### Searching crystals that contain lead for a chosen band gap

Here are 10 crystals that contain lead. We want one whose band gap comes to 0.566 eV, within 0.100 eV. Candidates are calculated one after another with LAK in VASP. The geometries used here were relaxed in advance with PBE. The following table lists the known mean atomic mass of each candidate:

| candidate | structure | mean atomic mass (u) |
|---|---|---|
| HfTiPb2O6 | Amm2 | 73.7 |
| Ba3Sr3Pb2S2 | P-4m2 | 115.3 |
| Cs2ZnPbBr6 | I4/m | 101.8 |
| BaV2PbSe6 | P-6m2 | 92.0 |
| SnPb4Te4Se | Imm2 | 153.7 |
| SrTi2PbO6 | Pmm2 | 48.7 |
| SiPb3 | R3m | 162.4 |
| Cs2SnPbBr3Cl3 | Pm | 93.8 |
| La2AgAu4Pb | R-3m | 172.6 |
| Ge6SnPb | Pm | 95.2 |

Earlier results for crystals that contain lead show a pattern. Those with a higher mean atomic mass mostly have a smaller band gap. That helps steer the search. Starting with Cs2SnPbBr3Cl3, we get 1.917 eV. The result is too high. The next pick is SnPb4Te4Se, with a higher mean atomic mass of 153.7 u. It returns 0.805 eV. By a linear estimate, the target sits at a mean atomic mass of about 166.6 u. The best match left is SiPb3, whose mean atomic mass is 162.4 u. The calculation gives 0.000 eV. Here the search comes to an end. The results and the guiding rule suggest that the mean atomic mass of the wanted crystal lies between 153.7 u and 162.4 u. Every untried candidate lies outside that range. The best result, 0.805 eV, belonged to SnPb4Te4Se. That closes the search after three runs.